### Solution: choosing the share of Ge replaced by Si that gives GeS2 (P4_2/nmc) its wanted volume per atom

Using rev-vdW-DF2 in VASP, runs at several settings of share of Ge replaced by Si are made until the volume per atom of GeS2 (P4_2/nmc) lies within 0.070 Å³ of 21.125 Å³. The setting must be one of 0, 25, 50, 75 and 100 %, as no other runs are possible.

To begin, 100 % is tried, giving 20.764 Å³. Result of the first run: too low, at an extreme setting. That leaves the settings on one side only. Next: 50 %, which gives 21.502 Å³. From the last two runs, a linear estimate gives about 76 %. Of the settings available, 75 % is nearest: 21.134 Å³. The search therefore ends here, after three runs, with a result close enough to 21.125 Å³.